**Biaxial strain in the (11-20) plane as a control on the Poisson's ratio of GaN (wurtzite)**

This section traces a search for the biaxial strain in the (11-20) plane at which the Poisson's ratio of GaN (wurtzite) equals 0.282, within 0.002, based on PBEsol calculations performed in Quantum ESPRESSO. It should be kept in mind that the calculations were restricted to -1.6, -0.8, 0, +0.8 and +1.6 %.

A first calculation at -0.8 % gives a value of 0.272. The value lies below the target. Since one run alone cannot show the direction, we try 0 % next and obtain 0.263. The last two runs, joined by a straight line, point to roughly -1.69 %. At -1.6 %, the closest setting available, the value is 0.281. The value falls within the tolerance, and the search stops here, having used three runs.